**Tuning the mean nearest-neighbour distance of Cd4HgTe3S2 (Cm) by biaxial strain in the (100) plane**

The question is at which biaxial strain in the (100) plane the mean nearest-neighbour distance of Cd4HgTe3S2 (Cm) comes to 2.6796 Å to within 0.0010 Å. It is answered by calculations with MACE-MPA-0 in MACE. The available settings are limited to -2, -1, 0, +1 and +2 %, and each run uses one of these.

First setting: +1 %. Result: 2.6772 Å. At this stage the result is too low, and stretching a crystal usually moves its atoms apart. Setting +2 % is therefore run next. It gives 2.6840 Å. At this point the search stops without success. The results for the adjacent settings +1 % and +2 % lie on either side of the target of 2.6796 Å, but neither is within the tolerance. Setting +1 % is the closer, with 2.6772 Å. Drawing a straight line between the two results gives about +1.4 % for the target.